Candidates are drawn from 12 crystals of space group R3m, and for each in turn the longitudinal speed of sound is calculated with PET-MAD-S 1.6 in UPET 0.3.1. The aim is a value of 6.00 km/s, within 0.10 km/s.

For each candidate, the mean nearest-neighbour distance has already been calculated. The values are as follows.

```
candidate	mean nearest-neighbour distance (Å)
Cd6Hg2Te6SeS	2.7166
Au4PbP10	2.2909
ZnPbS2	2.4992
ZnPtAs2	2.4034
Sn4Se7S	2.6801
Cs3RbLi2In2I12	3.1576
Mg2AuN	2.2982
TiMoN2	1.9483
Al2In3Sb4P	2.6707
CdSnN2	2.0835
AlAuN2	1.9507
In2AsP	2.5781
```

Within crystals of space group R3m, earlier work shows that a lower longitudinal speed of sound is mostly found together with a larger mean nearest-neighbour distance, and candidates are chosen accordingly. The first calculation, for Al2In3Sb4P, yields 4.03 km/s. With the result below the target, CdSnN2 follows, having a mean nearest-neighbour distance of 2.0835 Å, which is smaller. Its result is 5.01 km/s. The value lies below the target, so TiMoN2, whose mean nearest-neighbour distance of 1.9483 Å is smaller, is calculated next, giving 6.65 km/s. Linear estimation from the last two results points to a mean nearest-neighbour distance near 2.0019 Å. AlAuN2, whose mean nearest-neighbour distance is 1.9507 Å, is the closest left, and it gives 5.14 km/s. The mean nearest-neighbour distance of the wanted crystal should lie between 1.9483 Å and 1.9507 Å, on the evidence of the results so far and the rule behind the search. No untried candidate is to be found there, so the search stopped after four runs. The nearest result was 6.65 km/s, for TiMoN2.